This study seeks the pressure that brings the band gap of AuCl3 (P2_1/c) to 1.318 eV, within 0.009 eV, by means of r2SCAN+D3(BJ) calculations with GPAW. The set of settings at which runs were possible comprises 0, 2, 4 and 8 GPa and no others.

The first run, at 0 GPa, gives 1.383 eV.
A result that is too high at the outermost setting leaves only one direction open. The subsequent run therefore used 4 GPa, for which the value was 1.319 eV.
This value lies within the tolerance, and the search therefore ends after two runs.